## Searching among crystals that contain zinc for a prescribed mean nearest-neighbour distance

Among 11 crystals that contain zinc, the aim is a mean nearest-neighbour distance of 2.888 Å (tolerance 0.020 Å). Candidates are calculated one by one using r2SCAN in the unnamed code. The mean atomic mass of each candidate is already known and listed below.

```
candidate,structure,mean atomic mass (u)
CaZn5Te6,P-31m,94.4
InGaZnO4,R3m,44.8
ZnAu2SiS4,I-42m,77.0
Zn2Si,antifluorite,52.9
Zn4SeS3,Pmm2,54.6
ZnPbO3,R-3,64.1
MgZnIN,R3m,57.6
MgZnSiGeP4,I-4,39.3
ZnGeAsP,P-4,61.0
Zn3CdSe4,Pmm2,78.1
TiZnCo6C2,P4/mmm,49.1
```

The choice of the next candidate follows a trend seen in earlier results for crystals that contain zinc: a higher mean atomic mass mostly accompanies a larger mean nearest-neighbour distance. We start with MgZnSiGeP4, which gives 2.317 Å. Too low: the next candidate needs a higher mean atomic mass. Zn3CdSe4, at 78.1 u, yields 2.479 Å. Since the value lies below the target, we choose CaZn5Te6, a crystal with a higher mean atomic mass (94.4 u). It returns 2.891 Å. No further candidates need to be examined, since this crystal meets the tolerance.